# Looking through germanium-doped crystals for a crystal with a given substitution energy

Among 11 germanium-doped crystals, we look for a substitution energy of 4.00 eV, give or take 0.10 eV. The candidates are calculated one after another using r2SCAN+rVV10 in the unnamed code.

Earlier work has given us the change in volume per atom for all candidates, shown in the following table.

| candidate | crystal structure | defect | change in volume (%) |
|---|---|---|---|
| BiVO4 | I4_1/a | Ge-doped, cell of 24 atoms | −1.314 |
| Cd2SnO4 | Pbam | Ge-doped, cell of 28 atoms | −2.340 |
| AlGa3O6 | R3 | Ge-doped, cell of 40 atoms | 1.201 |
| Bi3SbTe6 | R3m | Ge-doped, cell of 40 atoms | −1.732 |
| TaInO4 | P2/c | Ge-doped, cell of 24 atoms | −1.423 |
| ZnGa2O4 | spinel | Ge-doped, cell of 28 atoms | 2.992 |
| TaAl5Rh4 | P4/mmm | Ge-doped, cell of 40 atoms | 0.241 |
| ZrSiO4 | I4_1/amd | Ge-doped, cell of 36 atoms | 1.286 |
| Sr4SnO6 | R-3c | Ge-doped, cell of 44 atoms | −1.475 |
| WS2 | P6_3/mmc | Ge-doped, cell of 24 atoms | −0.400 |
| GaBO3 | R-3c | Ge-doped, cell of 40 atoms | 3.214 |

Among germanium-doped crystals, a larger change in volume per atom has mostly gone with a higher substitution energy in earlier results, which helps us decide what to try.

For Ge-doped Cd2SnO4, the first candidate, we obtain 0.38 eV.

Too low. We move to Ge-doped ZrSiO4, whose change in volume per atom is larger at 1.286 %, and get 3.98 eV.

That meets the target of 4.00 eV, and this crystal is the one we were after.